# Selecting from crystals of space group P-43m by band gap

Among 12 crystals of space group P-43m, we look for one whose band gap is 0.24 eV, allowing 0.03 eV. Each candidate's band gap is calculated in turn using LDA in GPAW.

The table below gives the mean atomic mass of each candidate, which is already known.

| candidate | mean atomic mass (u) |
|---|---|
| AlGa3Sb4 | 90.40 |
| NbAg3S4 | 68.09 |
| Ca4SiBr4 | 56.45 |
| AlIn3As4 | 83.89 |
| TaAu3S4 | 112.51 |
| GaIn3As4 | 89.23 |
| Ca4SiI3Br | 72.11 |
| Ga4C | 58.18 |
| Pt4Si3Ge5 | 102.31 |
| Hg4Te3S | 152.15 |
| GaIn3Sb4 | 112.65 |
| GaIn3P4 | 67.26 |

Within crystals of space group P-43m, those with a higher mean atomic mass have in earlier results mostly shown a smaller band gap, so the mean atomic mass serves as a guide when choosing among the candidates.

For the first candidate, Ca4SiI3Br, the calculation gives 0.53 eV.

The value is too high. A higher mean atomic mass should help, so we take GaIn3As4, whose mean atomic mass is 89.23 u, and obtain 0.00 eV.

On a straight line through the last two points, the target corresponds to a mean atomic mass of about 81.48 u. We therefore take AlIn3As4, whose mean atomic mass of 83.89 u is the closest left, and obtain 0.24 eV.

The search is thus finished after three runs, since this crystal is the one we set out to find.